The Debye temperature of 8 crystals of space group Pm that contain silicon is computed candidate by candidate at the SevenNet-0 level in SevenNet until a value of 233.78 K within 7.00 K is obtained.

The following table lists the candidates together with their mean nearest-neighbour distance, taken from earlier calculations.

| candidate | mean nearest-neighbour distance (Å) |
|---|---|
| Ni2Pt2SiGe3 | 2.4200 |
| Pt3IrSi3Ge | 2.4457 |
| CoPt2RuSi4 | 2.4004 |
| Co3IrSi3Ge | 2.3321 |
| CoPtSiGe | 2.3451 |
| Ni3RuSi4 | 2.3361 |
| CoPdSi | 2.3304 |
| Ni6Pt2Si7Ge | 2.3322 |

In previous results for crystals of space group Pm that contain silicon, the mean nearest-neighbour distance and the Debye temperature tend to move in opposite directions, so a larger mean nearest-neighbour distance is taken to indicate a lower Debye temperature when candidates are selected.

The search begins with Co3IrSi3Ge, for which a Debye temperature of 384.32 K is calculated. A larger mean nearest-neighbour distance is sought next because the value is too high, and Ni2Pt2SiGe3, with a mean nearest-neighbour distance of 2.4200 Å, gives 197.13 K. Taking a straight line through the preceding two results, a mean nearest-neighbour distance near 2.4028 Å is predicted. Among the remaining crystals, CoPt2RuSi4 (2.4004 Å) is nearest and yields 296.19 K. The wanted crystal could not be located among the candidates examined. It is inferred from the results and the governing rule that its mean nearest-neighbour distance lies between 2.4004 Å and 2.4200 Å, a range in which no untried candidate is found. Across the three runs performed, the closest value, 197.13 K, was computed for Ni2Pt2SiGe3.